Calculations with PBEsol in the unnamed plane-wave code were used to determine the biaxial strain in the (0001) plane at which GaIn6P7 (R3m) attains a density of 4.774 g/cm³, within 0.010 g/cm³. Within this study, runs can be made at -2.4, -1.6, -0.8 and 0 % and at no other setting.

Starting from 0 %, we obtain 4.696 g/cm³. At this stage the result was too low. It is known that stretching a crystal usually lowers its density, so -1.6 % was chosen next, giving 4.803 g/cm³. From a straight line through the two most recent points, the target lies at roughly -1.17 %. At -0.8 %, the closest setting available, we obtain 4.749 g/cm³. The search ended without a match. Although the target of 4.774 g/cm³ falls between the results for -1.6 % and -0.8 %, which are adjacent settings, both lie outside the tolerance. Of the two, -0.8 % comes closest (4.749 g/cm³). A straight line between them reaches the target at roughly -1.17 %.